## Finding the share of Ta replaced by Fe that gives Ta (bcc) a target lattice parameter a

The question is which share of Ta replaced by Fe brings the lattice parameter a of Ta (bcc) to 3.2917 Å within 0.0200 Å. I calculate this with EAM in LAMMPS. My calculations cover 0, 25, 50 and 75 % and nothing else.

I start at 50 %, which gives 3.0253 Å. That is too low, and from one run I cannot tell which way to go, so I make a second run at 0 %. It gives 3.3025 Å. That is close enough to the target of 3.2917 Å, and the search ends here.